The question for Ti3Ir (Pm-3n) is at which biaxial strain in the (111) plane its volume per atom reaches 15.267 Å³, within 0.010 Å³. We are answering it with MACE-MPA-0 calculations in MACE. Runs are only possible at -3, -2, -1 and 0 %.

At −3 %, the starting point, the result is 15.069 Å³. So far the result is too low. Since stretching a crystal usually gives it more volume, we moved to −2 % next, and that gave 15.165 Å³. From the last two points, a straight line hits the target at roughly −0.9 %. The closest setting on offer is −1 %, with a result of 15.266 Å³. That result falls inside the tolerance, which completes the search.

The runs above are summed up in the table that follows, in the order we ran them.

<table>
<tr><th>strain (%)</th><th>volume per atom (Å³)</th></tr>
<tr><td>−3</td><td>15.069</td></tr>
<tr><td>−2</td><td>15.165</td></tr>
<tr><td>−1</td><td>15.266</td></tr>
</table>